Using GPAW 26.7.0 with PBE, runs for Os (hcp) at different values of pressure are made until the basal-plane product of resistivity and mean free path comes within 0.005 ×10⁻¹⁶ Ω m² of 6.394 ×10⁻¹⁶ Ω m². Only 0, 2, 4 and 6 GPa are available as settings for the runs.

Run 1, at 0 GPa, comes out at 6.462 ×10⁻¹⁶ Ω m². With the starting run at the edge of the range and its value too high, all remaining candidates lie on one side. Result for 4 GPa: 6.407 ×10⁻¹⁶ Ω m².

Going further in the same direction, to 6 GPa, gives 6.380 ×10⁻¹⁶ Ω m², since the last step did not go far enough. Between the neighbouring settings 4 GPa and 6 GPa the result passes 6.394 ×10⁻¹⁶ Ω m², but neither run lands within tolerance. Best available is 4 GPa (6.407 ×10⁻¹⁶ Ω m²). Interpolating linearly gives about 5.0 GPa.